To find a crystal among 12 crystals of space group P6_3mc with a Young's modulus of 88 GPa (within 7 GPa), I calculated candidates one at a time using PET-OMat-S in UPET 0.3.1.

Based on earlier calculations, the candidates have the following mean nearest-neighbour distance:

| candidate | mean nearest-neighbour distance (Å) |
|---|---|
| Hf2MoC3 | 2.0725 |
| MoGe2C3 | 1.9966 |
| HgZnTe2 | 2.7317 |
| ZnS | 2.3586 |
| TiGeC2 | 2.0188 |
| CdS | 2.5701 |
| Zn2CdO3 | 2.0266 |
| HgS | 2.5972 |
| Sc5C3N | 2.1490 |
| Si2GeC3 | 1.9049 |
| Zr3SiC4 | 2.0041 |
| ZnBeS2 | 2.1763 |

To pick the next candidate, it helps that earlier results for crystals of space group P6_3mc show the Young's modulus mostly falling as the mean nearest-neighbour distance rises: a larger mean nearest-neighbour distance tends to mean a lower Young's modulus.

For Si2GeC3, the first candidate, the calculation gives 388 GPa. That is too high, so a crystal with a larger mean nearest-neighbour distance comes next: HgZnTe2, whose mean nearest-neighbour distance is 2.7317 Å. It gives 42 GPa. A straight line through the last two results puts the target at a mean nearest-neighbour distance of about 2.6218 Å. Of those left, HgS comes nearest (2.5972 Å), and it gives 45 GPa. That is too low, so a crystal with a smaller mean nearest-neighbour distance comes next: CdS, whose mean nearest-neighbour distance is 2.5701 Å. It gives 49 GPa. The value falls short, so the choice falls on ZnS, which has a smaller mean nearest-neighbour distance of 2.3586 Å. It gives 89 GPa. Close enough: this is the crystal that was wanted.